The task is to find, among 9 crystals of space group P3m1 that contain carbon, one with a lattice parameter a of 3.3665 Å within 0.0300 Å. Each candidate is calculated in turn with rev-vdW-DF2 in VASP 6.6.1.

For all candidates, the mean atomic mass is given below:

```
candidate,mean atomic mass (u)
PtSnPbC,133.3
Si6Ge3Pb2C5,53.8
GeC,42.3
PbAs2Se5C,84.9
SiC,20.0
SnC,65.4
PtSi2SnC2,65.7
Hf3Ta3Ge2C4,106.0
ZrSi4Ge2C3,38.5
```

Since earlier results for crystals of space group P3m1 that contain carbon mostly pair a higher mean atomic mass with a larger lattice parameter a, this trend directs the search.

The search begins with PtSi2SnC2, which gives 3.1018 Å.

The result lies below the target, so Hf3Ta3Ge2C4, whose mean atomic mass is higher at 106.0 u, is tried. It gives 3.3813 Å.

That matches the target of 3.3665 Å, and the search stops after two runs.